I look for the strain along [110] under uniaxial stress that gives Ga4SbAs3 (P-43m) a uniaxial stress of -1.090 GPa, within 0.200 GPa. Method: GFN1-xTB, run in tblite 0.8.0. Runs are possible at -3, -1.5, +1.5 and +3 % only.

Starting point -3 %. Result: -2.420 GPa. I need to correct a value that is too low. Given that more stretching needs more tensile stress, the setting to try is +1.5 %. It yields 1.026 GPa. From a straight line through the last two runs: about -1.3 %. Next run at -1.5 %, the closest I can use. Result: -1.136 GPa. This is close enough to -1.090 GPa. The search ends after three runs.

I collect all runs in the table below, earliest first.

```
strain (%)  uniaxial stress (GPa)
-3                         -2.420
1.5                         1.026
-1.5                       -1.136
```